The aim was to find the strain along [001] under uniaxial stress at which the band gap of Si3SnC4 (Amm2) reached 0.715 eV, within 0.010 eV. This was determined by calculations with PBE in Quantum ESPRESSO 7.5. The calculations were restricted to 0, +1.5, +3 and +4.5 %, and no other settings were available.

Starting at 0 %, the calculation gave a value of 0.878 eV.

Because the opening run sat at an extreme of the range and its result exceeded the target, the search continued from the one side left open. Setting +3 % was tried next and yielded 0.712 eV.

This met the target of 0.715 eV within the tolerance, and no further runs were made.

Exactly 0.715 eV would be reached, by interpolation between the runs, at about +2.95 %.